Target: a minimum optical phonon frequency of 50 cm⁻¹, within 3 cm⁻¹, among 11 crystals that contain zinc. Candidates are run one by one with r2SCAN+D3(BJ)-ATM in the unnamed plane-wave code.

The table lists the volume per atom of every candidate, taken from earlier calculations.

| candidate | structure | volume per atom (Å³) |
|---|---|---|
| Zn2SiSnO6 | R3 | 9.74 |
| Zn3BeS4 | P-43m | 17.99 |
| Zn4SeS3 | P3m1 | 20.11 |
| MgZn3S4 | P3m1 | 20.09 |
| MgZn3O4 | P3m1 | 11.73 |
| MgZn3Se4 | P3m1 | 23.31 |
| ZnS | wurtzite | 19.37 |
| HfZn2SiO6 | R3 | 9.90 |
| ZnCdTe2 | P-4m2 | 31.33 |
| ZnGa2O4 | spinel | 10.26 |
| ZnCd2C3N6 | C2/m | 12.18 |

Earlier results for crystals that contain zinc show that those with a larger volume per atom mostly have a lower minimum optical phonon frequency. This guides the choice here.

First: Zn2SiSnO6, with a minimum optical phonon frequency of 113 cm⁻¹.

That is too high, so a crystal with a larger volume per atom is next: MgZn3Se4, at 23.31 Å³. It gives 40 cm⁻¹.

Joining the last two results by a straight line points to a volume per atom of about 21.45 Å³. Among the rest, Zn4SeS3, at 20.11 Å³, is closest. Its result is 50 cm⁻¹.

This is the crystal the search was for, and no further candidate is checked.